Using PET-OMat-S in UPET, I looked for the biaxial strain in the (110) plane at which the mean nearest-neighbour distance of LaAlO3 (cubic perovskite) equals 2.0176 Å to within 0.0030 Å. Only the following settings could be computed: -3, -1.5, 0, +1.5 and +3 %.

I started at 0 % and got 2.0629 Å.

So far the value was too high. It is well established that stretching a crystal usually moves its atoms apart, so the next setting to try was -1.5 %, and it gave 2.0409 Å.

The linear estimate from the last two runs is about -3.1 %. The nearest setting I can use is -3 %, which gives 2.0192 Å.

This falls within the tolerance, and I stopped there.

The table below lists every run I have just described, in the order in which I carried them out.

```
strain (%),mean nearest-neighbour distance (Å)
0,2.0629
-1.5,2.0409
-3,2.0192
```